Tuning the volume per atom of YNiBi (half-Heusler) by pressure

The question here is which pressure gives YNiBi (half-Heusler) a volume per atom of 20.62 Å³, within 0.07 Å³. We calculate the volume per atom with LDA, using GPAW 26.7.0. We can only run the calculations at 0, 2, 4 and 8 GPa.

The first run, at 0 GPa, gives 20.99 Å³. So far the result is too high. We know that pressure lowers the volume per atom. This points to 2 GPa, which yields 20.59 Å³. This meets the target of 20.62 Å³ within the tolerance, and the search finishes after two runs.